# Finding the biaxial strain in the (001) plane that gives OsO2 (rutile) the wanted volume per atom

We're searching for the biaxial strain in the (001) plane that gives OsO2 (rutile) a volume per atom of 11.05 Å³, plus or minus 0.02 Å³, by running r2SCAN in the unnamed code at several settings. We can only run the calculation at a fixed set of settings, namely 0, +1, +2 and +3 %.

Our first setting is 0 %, and it gives 10.62 Å³. The current value is too low. It is known that stretching a crystal usually gives it more volume. Following that, the next setting is +2 %, with a result of 10.90 Å³. Using a straight line through the two latest runs, we'd expect the target at about +3.1 %. We run the nearest setting, +3 %, and get 11.04 Å³. This result is within the tolerance, which ends the search.